For NbWCN (P3m1), the volume per atom depends on the biaxial strain in the (0001) plane. Runs with PET-OMAD-S in UPET 0.3.1 find the biaxial strain in the (0001) plane that gives 10.74 Å³, within 0.03 Å³. Calculations can be done at -1.2, 0, +1.2 and +2.4 % and at no other setting.

First run at +2.4 %. Result: 10.99 Å³.

The value is too high. We know that stretching a crystal usually gives it more volume. So we move to 0 %. The result is 10.64 Å³.

A linear estimate from the last two runs gives about +0.7 %. The run is made at +1.2 %, the nearest setting. Result: 10.81 Å³.

Between 0 % and +1.2 % there is no further setting. The target 10.74 Å³ lies between their results. Neither is within the tolerance. We report +1.2 % as the closest, with 10.81 Å³. A straight line through the two results gives about +0.7 %.

The runs are collected in the table below. The order is that of execution.

```
strain (%)	volume per atom (Å³)
2.4	10.99
0	10.64
1.2	10.81
```